Which of 11 crystals of four elements has a band gap of 5.851 eV, within 0.200 eV? To find out, we calculate the band gap of one candidate after another with optB88-vdW in CP2K 2026.2. Before these calculations, all structures were relaxed with HSE06. Each candidate's mean atomic mass, which is known beforehand, is given below.

```
candidate,structure,mean atomic mass (u)
ZnGaAsS,R3m,60.5
Li6SiSn2F18,P3,24.0
ZrHf2TiO8,C2/m,52.0
LaSc3InN5,Imm2,45.9
BaAgSeF,P4/nmm,85.8
Cd4HgTe4Se,Imm2,124.0
Li6Si2SnF18,P3,20.7
ZnCd2Hg2S5,Cm,85.2
Sc3GaInN5,Imm2,38.9
YSc3InN5,Imm2,40.9
Sr2ZnAsP,Cmc2_1,69.3
```

In earlier results for crystals of four elements, crystals with a higher mean atomic mass were mostly found to have a smaller band gap. This is taken into account when selecting the next candidate. Starting with Cd4HgTe4Se, we obtain a band gap of 0.152 eV. To bring the value up, we go to a lower mean atomic mass. The candidate LaSc3InN5, at 45.9 u, gives 0.189 eV. Since the value is too low, the next candidate is Li6Si2SnF18, with a lower mean atomic mass of 20.7 u. Its result is 6.287 eV. A straight line through the last two results places the target at a mean atomic mass of about 22.5 u. The closest remaining candidate is Li6SiSn2F18 (24.0 u), which gives 5.862 eV. This crystal is the one sought, and the search ends with four runs in total.